Among 10 sheets that contain iodine, we look for an energy above the bulk of 0.21 J/m² within 0.01 J/m², computing each candidate with PBE+D3(BJ) in Quantum ESPRESSO.

The following table gives the mean nearest-neighbour distance of the candidates, as obtained in earlier calculations.

| candidate | form | mean nearest-neighbour distance (Å) |
|---|---|---|
| SnPbI4 | 3 layers | 3.198 |
| MgIBr | 3 layers | 2.773 |
| LiIO4 | single layer | 1.836 |
| Sr2CuI2O2 | single layer | 2.563 |
| Ag4I2BrCl | 2 layers | 2.741 |
| HgI2 | 3 layers | 2.836 |
| BiIO | 3 layers | 2.692 |
| Sb2SeSI2 | single layer | 2.753 |
| CdI2 | 2 layers | 3.005 |
| PbI2 | 4 layers | 3.239 |

Among sheets that contain iodine, a larger mean nearest-neighbour distance has mostly gone together with a lower energy above the bulk in earlier results, and the search makes use of this.

1. Candidate one is Sr2CuI2O2, which yields 0.32 J/m².
2. Since the result is too high, we go to a larger mean nearest-neighbour distance: CdI2, at 3.005 Å, gives 0.23 J/m².
3. A straight line through the last two results puts the target at a mean nearest-neighbour distance of about 3.103 Å. Among the remaining candidates SnPbI4 comes nearest (3.198 Å), and it gives 0.21 J/m².

This crystal matches the target of 0.21 J/m², and the search stops after three runs.